# The share of Cd replaced by Zn that gives Cd4TeSe2S (Pmm2) a chosen mean nearest-neighbour distance

The target is a mean nearest-neighbour distance of 2.426 Å for Cd4TeSe2S (Pmm2), within 0.007 Å. The setting to vary is share of Cd replaced by Zn. Each run uses r2SCAN in VASP. The settings at which a calculation may be performed are restricted to 0, 25, 50, 75 and 100 %.

Start at 50 %. The result is 2.498 Å. The value is too high. With one run, the direction is open. A second run at 100 % yields 2.422 Å. This result is within the tolerance. In total the search used two runs. The runs can be interpolated. They place the exact value of 2.426 Å near 97.4 %.